Finding the biaxial strain in the (0001) plane that gives Ga7InP8 (P3m1) a chosen band gap

Which biaxial strain in the (0001) plane gives Ga7InP8 (P3m1) a band gap of 1.34 eV, within 0.02 eV? We answer this with HSE06@PBE calculations in GPAW 26.7.0. LDA supplies the relaxed structures on which these calculations rest. Runs are available at 0, +1, +2 and +3 % and at no other setting, so the answer must be one of these.

We begin at 0 %, which gives 1.75 eV. Our first choice is the setting at one end of the range, and the result is too high. Only one side is left to search. We continue with +1 %, which gives 1.61 eV. We fit a straight line to the last two runs and read off about +2.9 %. The run at +3 %, nearest to that, gives 1.33 eV. With this value inside the tolerance, the search is complete after three runs.